12 crystals that contain molybdenum are candidates. Goal: bulk modulus 293 GPa within 4 GPa. The bulk modulus of each is computed in turn with PET-MAD-S 1.6 in UPET. The volume per atom of each candidate is known from earlier calculations:

```
candidate                  volume per atom (Å³)
NbW2Mo3 (C2/m)                            16.16
Cu5Mo (P6_322)                            12.31
NbMoN2 (P-31m)                            10.42
WMo2C3 (R32)                              10.44
CaMoO3 (cubic perovskite)                 12.11
Ti2MoSiC2 (P6_3mc)                        11.95
AlGaMo6 (Pm-3)                            15.15
MoSiC2 (P-4m2)                            11.68
ZrMoCN (R3m)                              11.33
HfNb2MoC4 (C2/m)                          11.25
Hf2Mo2CN3 (P-6m2)                         11.12
AgPtW3Mo3 (Pmmm)                          15.64
```

Guide for the choice: in earlier results on crystals that contain molybdenum, those with a larger volume per atom mostly had a lower bulk modulus. Starting with Hf2Mo2CN3, the calculation gives 276 GPa. That is too low. Next comes a crystal with a smaller volume per atom: NbMoN2, at 10.42 Å³. It gives 295 GPa. This crystal satisfies the search for 293 GPa. Total: two runs.